Among 12 crystals of four elements, one with a Debye temperature of 244.0 K is sought. The tolerance is 3.0 K. Calculations use Stillinger-Weber in LAMMPS 22 Jul 2025 and cover one candidate per run.

The following table gives each candidate with its mean atomic mass, known beforehand.

```
candidate           mean atomic mass (u)
Zn5HgTeS5 (P3m1)                    67.9
Cd4TeSe2S (P3m1)                    95.9
Hg5TeSe2S2 (Imm2)                  135.3
Zn5HgTe5S (P3m1)                    99.8
Zn2HgSeS2 (Cm)                      79.1
Zn5Hg3SeS7 (P3m1)                   77.0
Zn5CdHg2Se8 (Pm)                    92.0
Zn4CdSeS4 (R3m)                     58.1
ZnCd2Hg2Se5 (Imm2)                 108.6
Cd3Hg2SeS4 (I-4m2)                  94.6
Zn2CdHg2S5 (Imm2)                   80.5
Zn4Hg2SeS5 (P3m1)                   75.2
```

Earlier results cover crystals of four elements. Within this group, the Debye temperature is mostly lower when the mean atomic mass is higher. This trend guides the next choice. Zn4Hg2SeS5 is calculated first. It gives 252.1 K. Too high. The next pick is Zn2HgSeS2, whose mean atomic mass is higher, at 79.1 u. It gives 263.2 K. The rule of thumb fails for Zn2HgSeS2. Its result lies further from the target. Other factors besides the mean atomic mass matter. Since the value is too high, Cd3Hg2SeS4 follows. Its mean atomic mass of 94.6 u is higher. The calculation gives 256.7 K. The value lies above the target. So the next candidate should have a higher mean atomic mass. Zn5HgTe5S is chosen, at 99.8 u. Its result is 206.9 K. The target should lie near a mean atomic mass of 95.9 u, by a straight line through the last two results. Cd4TeSe2S has 95.9 u, the nearest value left. The calculation gives 244.0 K. This crystal is the one sought. The search ends after five runs.